Screening crystals of space group I-42d for a given band gap

The aim is to find which of 10 crystals of space group I-42d has a band gap of 2.14 eV, within 0.05 eV. The band gap is calculated for one candidate at a time, with PBE0 in VASP. Each crystal structure had first been relaxed using HSE06. The table below gives the known mean atomic mass for every candidate.

| candidate | mean atomic mass (u) |
|---|---|
| ZnSnP2 | 61.51 |
| GaCuSe2 | 72.80 |
| GaCuS2 | 49.35 |
| CaPbP2 | 77.31 |
| ScAgS2 | 54.24 |
| InAgSe2 | 95.16 |
| GaCuTe2 | 97.12 |
| MgPbP2 | 73.36 |
| AlCuTe2 | 86.43 |
| InAgS2 | 71.70 |

Among crystals of space group I-42d, a higher mean atomic mass mostly goes with a smaller band gap, as earlier results show. The search uses this to choose the next candidate.

GaCuSe2 is calculated first. The result is 1.97 eV.

A result that is too low calls for a lower mean atomic mass. The candidate InAgS2 has 71.70 u. It yields 2.16 eV.

This value is within the tolerance. The search thus ends after two runs with this crystal.